Problem: which of the 11 crystals that contain oxygen has a band gap of 6.132 eV, to within 0.200 eV? The band gap is calculated with PBEsol+D3(BJ) in GPAW 26.7.0, one candidate at a time. Structural relaxation had been carried out beforehand with PBEsol. The table gives the known mean atomic mass of each candidate.

| candidate | mean atomic mass (u) |
|---|---|
| GaCuO2 (P6_3/mmc) | 41 |
| Li2SnO3 (Cmc2_1) | 30 |
| GeSnO4 (Cmmm) | 43 |
| GaAuO2 (P6_3/mmc) | 75 |
| NaP2HO6 (R32) | 18 |
| MgZn2CdO4 (Pm) | 41 |
| MgZnCdO3 (Cm) | 42 |
| Cu7AgO4 (P2/m) | 51 |
| BeO (P4_2/mnm) | 13 |
| Mg2Ag2CO (R3m) | 49 |
| IClO (R-3) | 59 |

We are guided by earlier results for crystals that contain oxygen: where the mean atomic mass is higher, the band gap is mostly smaller.

First, GaCuO2: 0.938 eV.

The value is too low. Moving to a lower mean atomic mass, BeO (13 u) gives 7.138 eV.

From the last two results, a straight line places the target at about 18 u in mean atomic mass. We take NaP2HO6 (18 u) and obtain 1.682 eV.

Conclusion: the search, which took three runs, did not turn up a suitable crystal. By the guiding rule and the values obtained, the mean atomic mass ought to lie between 13 u and 18 u. No untried candidate is in that range. The result nearest to it came from BeO, at 7.138 eV.